Locating a target maximum atomic spin moment within a set of crystals that contain rhodium

Among 9 crystals that contain rhodium, we searched for one with a maximum atomic spin moment of 0.66 μB, within 0.10 μB, calculating one candidate at a time with GPAW at the r2SCAN level.

For each candidate, the table below gives the density of states near the Fermi level obtained in earlier calculations.

| candidate | DOS within 0.2 eV of the Fermi level (states/eV per atom) |
|---|---|
| VRh2Sn (I4/mmm) | 0.681 |
| CrRh3 (Cu3Au type) | 1.007 |
| Co5RhMo2 (Amm2) | 0.602 |
| FeRh (CsCl type) | 0.796 |
| MnRh (CsCl type) | 0.825 |
| Al2CoRh (P4/mmm) | 0.256 |
| Al4CoPtRh2 (P4/mmm) | 0.343 |
| CoCuRhIr (P3m1) | 0.621 |
| NiPt2Rh (P3m1) | 1.106 |

Earlier results for crystals that contain rhodium show that those with a higher density of states near the Fermi level mostly have a larger maximum atomic spin moment. This guides the choice among the candidates.

1. The first candidate is Al4CoPtRh2, with a calculated maximum atomic spin moment of 0.95 μB.
2. With the result above the target, we turned to Al2CoRh, whose density of states near the Fermi level of 0.256 states/eV per atom is lower, and found 0.63 μB.

As this value agrees with 0.66 μB within the tolerance, this is the crystal sought, and the search ends here.